The task: find the strain along [010] under uniaxial stress that gives Ga4AsP3 (Cm) an effective electron mass of 0.183 mₑ, within 0.005 mₑ. We use PBEsol in GPAW. PBE provides the relaxed crystal structures that these calculations start from. Only the settings -3, 0, +1.5 and +3 % are available for a run, and the search stays within them.

A first run at 0 % returns 0.083 mₑ.

This is too low, and a single run does not show which way to go. A second run at -3 % gives 0.180 mₑ.

The result falls within the tolerance, which completes the search.